The goal is a maximum zone-centre phonon frequency without LO shift of 424 cm⁻¹ for HfC (rock salt), within 1 cm⁻¹. We vary the biaxial strain in the (110) plane and calculate with PBE in VASP. Calculations are available only at -3, -1.5, 0 and +1.5 %.

A first run at 0 % yields 427 cm⁻¹. This exceeds the target. A single run gives no direction. At +1.5 %, the result is 424 cm⁻¹. This is within the tolerance of the target, so the search stops.